Suppose we want the mean nearest-neighbour distance of NiWO4 (P2/c) to be 1.905 Å, give or take 0.001 Å. What strain along [001] under uniaxial stress is needed? Calculations with PET-OMat-S, using UPET 0.3.1, will tell us. Runs are possible at -3.6, -2.4, -1.2 and 0 %, and at no other settings in between or beyond these.

At 0 %, the first run comes out at 1.917 Å. At the moment the value is too high. It helps to recall that stretching a crystal usually moves its atoms apart. Following this, we choose -2.4 %, and the result is 1.909 Å. The last two runs define a straight line, which crosses the target near -3.6 %. The closest setting on offer is -3.6 %. It gives 1.905 Å. This is within the tolerance, so the search ends here.